Selection of films with (010) faces with a given band gap

The aim is to find, among 10 films with (010) faces, one with a band gap of 3.452 eV within 0.100 eV. Candidates are calculated one after the other with LDA in Quantum ESPRESSO.

Values of the mean nearest-neighbour distance for all candidates were available from earlier calculations and are collected below.

| candidate | crystal structure | film | mean nearest-neighbour distance (Å) |
|---|---|---|---|
| MnCoSi(010) | Pnma | 7.1 Å | 2.28 |
| WMoC2S2(010) | Cm | 5.6 Å | 1.89 |
| NbMo5(010) | Cmmm | 20.0 Å | 2.67 |
| SiSe2O6(010) | P2_1/c | 6.5 Å | 1.75 |
| ZnAg3(010) | C2/m | 8.5 Å | 2.63 |
| Sc2TiSiO7(010) | Cm | 12.9 Å | 1.76 |
| Fe3CoNiPd(010) | Amm2 | 3.6 Å | 2.37 |
| Ga3AlN4(010) | Cm | 7.9 Å | 1.85 |
| Li3Zn2SbO6(010) | C2/m | 9.0 Å | 1.98 |
| TiSiO4(010) | Cmmm | 6.2 Å | 1.77 |

The choice is guided by earlier results for films with (010) faces, in which a larger mean nearest-neighbour distance mostly coincides with a smaller band gap.

Starting with NbMo5(010), the result is 0.000 eV. Below the target, the search moves to a smaller mean nearest-neighbour distance and takes WMoC2S2(010) (1.89 Å). This gives 0.000 eV. This lies below the target. With its smaller mean nearest-neighbour distance of 1.76 Å, Sc2TiSiO7(010) is calculated next and gives 3.845 eV. Joining the last two results by a straight line gives about 1.77 Å as the mean nearest-neighbour distance for the target. TiSiO4(010), with 1.77 Å, is nearest among those left and gives 1.410 eV. The search produced no match. Its rule and the results obtained narrow the required mean nearest-neighbour distance to between 1.76 Å and 1.77 Å, and no candidate still untested lies in that range. Of the crystals computed, Sc2TiSiO7(010) gave the closest value, 3.845 eV.